I search for the biaxial strain in the (0001) plane at which the band gap of Al2GaN3 (P3m1) comes to 2.743 eV, accepting a deviation of 0.020 eV. Each run is a PBE+D3(BJ) calculation in GPAW. I can only carry out calculations at 0, +1, +2 and +3 % and at no other setting.

A first run at +3 % yields 2.554 eV. Starting from the extreme setting gave a value that is too low, so I move inward to +1 %. The result is 2.822 eV. The straight line through the last two runs crosses the target at about +1.6 %. I therefore calculate at +2 %, the nearest setting, which yields 2.746 eV. I am now within the tolerance of the target and stop after three runs.